# Finding the biaxial strain in the (001) plane that gives Zr2TaCo2Si3 (Cmc2_1) a chosen density

We want the density of Zr2TaCo2Si3 (Cmc2_1) to come to 8.16 g/cm³, give or take 0.02 g/cm³, by changing the biaxial strain in the (001) plane. Each run is a calculation with PBEsol in the unnamed code. Only the following settings are available for runs: -1.6, -0.8, 0, +0.8 and +1.6 %.

A first calculation at -1.6 % yields 8.24 g/cm³. Here stretching a crystal usually lowers its density. With the value so far too high, that places the next run at -0.8 %, and the result there is 8.15 g/cm³. The value falls within the tolerance, so no further runs are needed. In all, the search took two runs. If we interpolate between the runs, we find that 8.16 g/cm³ itself would be reached near -0.889 %.